Tuning the mean nearest-neighbour distance of Si3SnO8 (R3m) by pressure

Using UPET with PET-OMat-S, runs at several values of the pressure are made until the mean nearest-neighbour distance of Si3SnO8 (R3m) is within 0.001 Å of 1.612 Å. Runs are available only at the following settings: 0, 2.5, 5 and 7.5 GPa.

The first calculation is done at 0 GPa and comes out at 1.639 Å. Going to 5 GPa is the natural next step, because the value is too high and pressure usually brings the atoms closer together. The run at 5 GPa gives 1.620 Å.

From a straight line through the two latest results, the target should be reached at roughly 7.1 GPa. At 7.5 GPa, the nearest setting available, the result is 1.612 Å. That falls within the tolerance, which completes the search in three runs.

The table below lists all of these runs in the order in which they were made.

| pressure (GPa) | mean nearest-neighbour distance (Å) |
|---|---|
| 0 | 1.639 |
| 5 | 1.620 |
| 7.5 | 1.612 |